### Search among crystals that contain platinum for a target volume per atom

Question: which of 11 crystals that contain platinum has a volume per atom of 13.41 Å³, within 0.40 Å³? The volume per atom is calculated with RPBE in GPAW, one candidate at a time.

The mean atomic mass is known for all candidates and is given here.

```
candidate     structure  mean atomic mass (u)
Al6CoPt           P-6m2                 51.99
LiPt7             Fm-3m                171.56
PtPb          NiAs type                201.14
VNiPt              Imm2                101.57
PtSb          NiAs type                158.42
PtSn          NiAs type                156.90
ScPt          CsCl type                120.02
NbPtRu2         Heusler                122.53
Al2Pt      antifluorite                 83.01
YPtBi      half-Heusler                164.32
Fe3Pt        Cu3Au type                 90.65
```

Trend for crystals that contain platinum: higher mean atomic mass, mostly larger volume per atom. Used to guide the search.

1. First candidate: NbPtRu2, with 15.62 Å³.
2. Too high, so the search moves to a lower mean atomic mass. VNiPt has 101.57 u and gives 13.44 Å³.

This is the crystal searched for. The search ends.